Which strain along [11-20] under uniaxial stress gives Bi2Te2Se (R-3m) the wanted density

Problem: at which strain along [11-20] under uniaxial stress does the density of Bi2Te2Se (R-3m) reach 7.571 g/cm³, within 0.004 g/cm³? I answer this with optB86b-vdW calculations in VASP. Only the following settings can be computed: 0, +1.5, +3 and +4.5 %.

Starting at 0 %, I get 7.656 g/cm³. The result is too high. I know that stretching a crystal usually lowers its density, so the next setting is +3 %. It gives 7.595 g/cm³. A straight line through the last two runs reaches the target at about +4.2 %. The nearest available setting is +4.5 %, which gives 7.571 g/cm³. I am now within the tolerance of the target and stop after three runs.